Target density of ZnCdSn2O6 (R3) by varying the biaxial strain in the (0001) plane

Question: which biaxial strain in the (0001) plane gives ZnCdSn2O6 (R3) a density of 6.607 g/cm³, to within 0.005 g/cm³? Runs with SevenNet 0.13.0 at the SevenNet-0 level settle it. No setting other than -0.5, 0, +0.5 and +1 % can be run.

The first run, at 0 %, gives 6.671 g/cm³.

So far the result is too high, and stretching a crystal usually lowers its density. The search therefore moves to +1 %, with 6.610 g/cm³.

The result is within tolerance, which ends the search after two runs.